Finding the thickness of a film with (110) faces at which Ca3BN3 (P4/mmm) reaches a chosen band gap

This part asks at which thickness of a film with (110) faces the band gap of Ca3BN3 (P4/mmm) comes to 0.94 eV, with a tolerance of 0.01 eV. To answer this, calculations were run with PBE in SIESTA 5.4.2. The crystal structures used here had been relaxed beforehand with a different method, PBEsol. No settings other than 5, 7.5, 10 and 12.5 Å can be used in the calculations.

The first run, at 7.5 Å, gives 1.04 eV.

This is higher than the target. To see which direction helps, a second run is made at 5 Å, with a result of 1.15 eV.

The last step went the wrong way, so the next run is at 12.5 Å, on the other side. It gives 0.87 eV.

With the target between the results for 7.5 Å and 12.5 Å, the setting 10 Å is tried next. It gives 0.94 eV.

The result is within the tolerance, so the search is complete after four runs.